# Searching crystals of space group P3m1 for a given minimum direct gap

To find which of 11 crystals of space group P3m1 reaches a minimum direct gap of 1.79 eV (within 0.07 eV), I calculated candidates one after the other using LDA in SIESTA.

I have listed the formation energy for every candidate below, as known from earlier calculations.

| candidate | formation energy (eV/atom) |
|---|---|
| Cd5Hg3SeS7 | -0.55 |
| Cd4Hg2SeS5 | -0.56 |
| Zn4TeSe2S | -0.53 |
| AlGaSbP | -0.26 |
| Zn3CdS4 | -0.90 |
| MgCd2S3 | -0.97 |
| Mg4SiGeO8 | -2.88 |
| Ge2BiSbTe5 | -0.15 |
| MgZnO2 | -2.46 |
| CuAgCl2 | -0.51 |
| AlSiPS | -0.57 |

The guide here was a trend from earlier results for crystals of space group P3m1, in which a higher formation energy mostly comes with a smaller minimum direct gap. Ge2BiSbTe5 came first and gave 0.16 eV. The value was below the target. Going to a lower formation energy meant Zn3CdS4, at -0.90 eV/atom, which gave 1.75 eV. Since this is within the tolerance, this crystal is the answer, found after two runs.